# Finding a crystal with the wanted density among crystals that contain phosphorus

The question was which of 14 crystals that contain phosphorus had a density of 5.7 g/cm³, within 0.1 g/cm³. I calculated the density for one candidate at a time with r2SCAN in VASP 6.6.1.

I already had the mean atomic mass for all candidates:

```
candidate     structure  mean atomic mass (u)
Mg4PbSb2P2       P4/mmm                    68
In4BiSbP2           R3m                   106
GaInSbP            Pmm2                    84
Ga3SbP2            P2/m                    65
AlIn2PN2             Cm                    53
GaIn4Sb4P            Cm                   105
Al2GaAs2P          Imm2                    51
GaB2P3             P3m1                    31
Zn2Sn2SbAsP2         P1                    78
Cd2GeSnAsP3          P1                    73
CdPbAsP             P-4                   106
VPO4               Cmcm                    24
AlIn4P4N            R3m                    62
KPb2PCl2          P-6m2                    93
```

Earlier results for crystals that contain phosphorus showed that those with a higher mean atomic mass mostly had a higher density, so I used that to guide the choice.

My first pick was GaInSbP, with a result of 5.1 g/cm³.

Since the value was too low, I went for GaIn4Sb4P, with a higher mean atomic mass of 105 u. It came out at 5.5 g/cm³.

The result fell short, so the next pick was In4BiSbP2, which has a higher mean atomic mass (106 u). That gave 5.7 g/cm³.

That matched the target of 5.7 g/cm³ within the tolerance, which made this crystal the answer.